Finding the share of Te replaced by Se that gives Mg2Cd2HgTe5 (C2) a target lattice parameter b

For Mg2Cd2HgTe5 (C2) we ask which share of Te replaced by Se gives a lattice parameter b of 6.02 Å within 0.02 Å. The answer comes from a series of PBEsol calculations carried out in the unnamed code. The available settings are 0, 40, 60, 80 and 100 %, and no others can be used for a run.

Our first calculation is at 40 %. It gives 6.29 Å. That is too high, and from a single run we cannot tell which way to go. A second run at 80 % gives 6.12 Å. That step helped but did not reach the target, so we continue to 100 % and get 6.03 Å. With this, we are within the tolerance of the target, and no further runs are needed.

The following table summarises the runs discussed so far, from first to last.

| share replaced (%) | b (Å) |
|---|---|
| 40 | 6.29 |
| 80 | 6.12 |
| 100 | 6.03 |